Matching a wanted Poisson's ratio for ZnSe (zinc blende) by adjusting the pressure

Find the pressure for which the Poisson's ratio of ZnSe (zinc blende) is 0.3158, to within 0.0010. The Poisson's ratio comes from PBEsol calculations in Quantum ESPRESSO. The available settings are 0, 0.5, 1 and 2 GPa. There are no runs at any other setting.

At 0 GPa, the result is 0.3099. Too low at an extreme setting means the search can only move one way. The next run uses 1 GPa and returns 0.3207. Draw a straight line through the last two points: it hits the target near 0.55 GPa. We take 0.5 GPa, the closest setting, and get 0.3155. That is within the tolerance, so the search stops here.

For reference, the runs just described, in the order they were carried out:

```
pressure (GPa)  Poisson's ratio
0                        0.3099
1                        0.3207
0.5                      0.3155
```